The question was which of 14 crystals of two elements has an effective hole mass of 1.0 mₑ, within 0.1 mₑ. The effective hole mass was calculated with PBE+D3(BJ) in SIESTA 5.4.2, for one candidate at a time. For each candidate the band gap was known beforehand from earlier calculations, as shown in the following table.

```
candidate	band gap (eV)
TeSe11 (C2)	0.3
Si3N4 (P6_3/m)	4.1
MgSe (wurtzite)	2.7
BaCl2 (fluorite)	5.8
Se5S (C2)	0.5
SrF2 (fluorite)	6.9
AlSb (zinc blende)	1.3
GaP (zinc blende)	1.7
GaN (wurtzite)	1.8
RbBr (rock salt)	4.4
Na2Te3 (Cmce)	0.4
Na2Te (antifluorite)	2.3
Li2Te (antifluorite)	2.8
SnO (Pmn2_1)	1.2
```

Among crystals of two elements, earlier results indicate that the effective hole mass is mostly larger where the band gap is larger. This served as a guide in the search. The search was started with BaCl2, which gave 1.2 mₑ. The result exceeded the target, and RbBr, whose band gap was 4.4 eV, was chosen for its smaller band gap. It gave 1.4 mₑ. The rule of thumb did not hold for RbBr: its result lies further from the target. So more than the band gap counts, and further candidates were calculated. To bring the result down, Li2Te was taken next, as its band gap of 2.8 eV is smaller. It gave 0.5 mₑ. From a straight line through the last two results, a band gap of about 3.7 eV would be needed. Si3N4, with 4.1 eV, is the closest of those left and gave 1.0 mₑ. The target of 1.0 mₑ is met within the tolerance, so this crystal is the one that was sought.